The search is among 13 crystals that contain cadmium. The target is an effective electron mass of 0.151 mₑ, within 0.020 mₑ. Calculations are made singly, with r2SCAN in VASP 6.6.1.

For each candidate, band gap has already been calculated. The results are given in the table.

\begin{tabular}{lr}
\hline
candidate & band gap (eV) \\
\hline
MgZnCd2O4 (R3m) & 0.715 \\
Ga3InCd2S8 (C2) & 1.528 \\
Zn3CdTe2Se2 (Pm) & 1.093 \\
Al2GaCd3As3Se3 (Cm) & 1.312 \\
Be4CdS5 (R3m) & 2.301 \\
MgCd5S6 (P31m) & 1.974 \\
Zn3CdO4 (R-3m) & 0.870 \\
BaSrCd4As4 (P-3m1) & 0.654 \\
CaZn2CdO4 (P3m1) & 1.185 \\
MgZn2CdS4 (I-42m) & 2.623 \\
AlCdS2Cl (P2/m) & 1.783 \\
K3Mg2CdF9 (P-3m1) & 6.286 \\
ZnCd5SeS5 (P31m) & 1.570 \\
\hline
\end{tabular}

Earlier results for crystals that contain cadmium show that those with a larger band gap mostly have a larger effective electron mass. This is used to guide the choice. The first choice is Zn3CdO4, with a result of 0.187 mₑ. The value is too high. The next candidate, BaSrCd4As4, has a smaller band gap (0.654 eV). For it, 0.075 mₑ is obtained. This is too low. So a crystal with a larger band gap is taken next: MgZnCd2O4, with 0.715 eV. It gives 0.165 mₑ. This crystal meets the requirement. The search is finished after three runs.